Let us find the biaxial strain in the (001) plane at which In6AsP5 (Pm) reaches a density of 4.687 g/cm³, to within 0.008 g/cm³. We try settings one at a time, calculating each with tblite 0.8.0 at the GFN1-xTB level. Keep in mind that results can be obtained for 0, +1, +2 and +3 % only, so those are the settings we can check.

Run one is at +3 % and yields 4.574 g/cm³. The value so far is too low. Since stretching a crystal usually lowers its density, the next setting should be +1 %. It gives 4.684 g/cm³. This is within the tolerance, so the search ends here.